At which share of As replaced by Sb does the density of AlGaInAs3 (Pm) come to 5.117 g/cm³, within a tolerance of 0.010 g/cm³? To answer this, a series of PBEsol calculations was run in VASP 6.6.1. Calculations are available only at 0, 33.3, 66.7, 83.3 and 100 %, so the answer can be given only in terms of these settings.

The search begins at 100 %, where the calculation yields 5.194 g/cm³. The opening run used a setting at the limit of the range, and its value turned out to be too high. This left only one side of the range open, so the search moved on to 66.7 %, where the value was 5.122 g/cm³. With this value inside the tolerance, the search is complete, having taken two runs in total.